For RbH (rock salt), we look for the share of Rb replaced by Cs that gives a mean nearest-neighbour distance of 3.0936 Å within 0.0080 Å. Each run is a calculation with PBEsol in Quantum ESPRESSO. Only the settings 0, 25, 50, 75 and 100 % can be used in the calculations.

At 100 %, the calculation yields 3.1241 Å.

An initial value above the target, obtained at the limit of the range, left settings on only one side to try. Next was 50 %: 3.0537 Å.

A straight line through the last two runs reaches the target at about 78 %. The nearest available setting is 75 %, which gives 3.0930 Å.

Since this is within the tolerance, the search is complete.